The aim is the biaxial strain in the (001) plane that brings the density of Mn3SnC (Pm-3m) to 8.457 g/cm³, within 0.020 g/cm³. Calculations with PBE in VASP 6.6.1 answer this. Calculations are available only at -2, -1, 0, +1 and +2 %.

At +2 %, the first run yields 8.105 g/cm³. The current value is too low, and stretching a crystal usually lowers its density. Accordingly, +1 % is tried next and yields 8.223 g/cm³. From a straight line through the last two results, the target lies at about -1.0 %. We run at -1 %, the nearest setting available, and obtain 8.463 g/cm³. The result matches the target of 8.457 g/cm³ within tolerance, and no further runs are needed.